## Biaxial strain in the (001) plane as a control on the mean nearest-neighbour distance of Al2Cu (I4/mcm)

Using PET-OMAD-S in UPET, the biaxial strain in the (001) plane is varied until the mean nearest-neighbour distance of Al2Cu (I4/mcm) lies within 0.001 Å of 2.516 Å. The available settings were limited to 0, +0.8, +1.6 and +2.4 %.

A first run is made at 0 % and gives 2.510 Å. The value so far is too low. Since stretching a crystal usually moves its atoms apart, the next setting is +0.8 %, which gives 2.513 Å. A straight line through the last two runs reaches the target at about +1.60 %. The nearest available setting is +1.6 %, which gives 2.516 Å. Here the target of 2.516 Å is met within the tolerance, after three runs in total.